We search 11 crystals that contain nitrogen for one whose Young's modulus equals 135.8 GPa within 7.0 GPa. Each candidate in turn gets a calculation with SevenNet-l3i5 in SevenNet 0.13.0.

The following table collects the formation energy of the candidates, as earlier calculations give it.

```
candidate          formation energy (eV/atom)
ZrHf3N2 (Amm2)                        -1.2730
TiMoN (C2)                            -0.8881
MnNi3N (P4/mmm)                       -0.0526
YSc4GaN6 (P2/m)                       -1.5438
Ta3Al3N8 (Pm)                         -1.1219
TiVN2 (Pmm2)                          -1.3237
InAlN2 (P3m1)                         -0.5799
HfTiCrN3 (P3m1)                       -1.2651
Sc2AlGaIn2N6 (Cm)                     -0.8242
YSc2GaN4 (I4/mmm)                     -1.3514
GaIn3As2N2 (R3m)                       0.0744
```

To choose among the candidates, the search uses what earlier results show for crystals that contain nitrogen, namely that a higher formation energy mostly comes with a lower Young's modulus.

The first candidate, InAlN2, gives 179.6 GPa. The result lies above the target. We therefore turn to MnNi3N, whose formation energy of -0.0526 eV/atom is higher, and obtain 139.5 GPa. With this result, the search has found the crystal it needs.